## Adjusting the in-plane stress of LaYAl2O6 (R32) by biaxial strain in the (0001) plane

This section describes a search for the biaxial strain in the (0001) plane that brings the in-plane stress of LaYAl2O6 (R32) to -11.2 GPa, within 1.0 GPa. All runs use MACE-MPA-0 in MACE. Runs can be carried out at -2.4, -1.2, +1.2 and +2.4 % only.

At +1.2 %, the starting point, the calculation returns 5.2 GPa.

At this stage the result is too high. It is known that more stretching needs more tensile stress. The search therefore moves to -2.4 %, where the calculated value is -11.4 GPa.

This result is within the tolerance, and the search ends after two runs.